## Finding the biaxial strain in the (0001) plane at which ScInN2 (R3m) reaches a target phonon-limited electron mobility at 300 K in the strained plane

Sought: the biaxial strain in the (0001) plane that brings the phonon-limited electron mobility at 300 K in the strained plane of ScInN2 (R3m) to 799.3 cm²/(V s), within 20.0 cm²/(V s). Each run uses PBEsol in Quantum ESPRESSO. For the mobility, the bands were fitted to HSE06 in VASP, and the electron–phonon couplings come from a GGA in Quantum ESPRESSO. The choice is limited to -1.6, -0.8, 0, +0.8 and +1.6 %, since calculations are possible at these settings and at no others.

First, 0 %: the run gives 827.7 cm²/(V s). Since the result is too high and a single run says nothing about direction, -0.8 % is tried next. The result is 750.1 cm²/(V s). No setting reaches the target. The neighbouring settings -0.8 % and 0 % bracket 799.3 cm²/(V s), but neither result is within the tolerance. The closer one is 0 %, at 827.7 cm²/(V s), and a straight line between the two results would reach the target at about -0.29 %.